This memo sets out a search for the pressure giving YSbTe4 (P-6m2) a lattice parameter c of 12.255 Å within 0.005 Å, using PBE calculations in GPAW 26.7.0. Only the settings 0, 1.5, 3 and 4.5 GPa are available for calculation.

The first run, at 0 GPa, gives 12.416 Å.
With the current result too high, the search moves to 3 GPa, because pressure usually shortens the lattice parameters. The new value is 12.264 Å.
The change was in the right direction but insufficient, so we went on to 4.5 GPa, which gives 12.252 Å.
That is close enough to the target, and the search stops at this point.
Interpolated between runs, the setting for exactly 12.255 Å is approximately 4.12 GPa.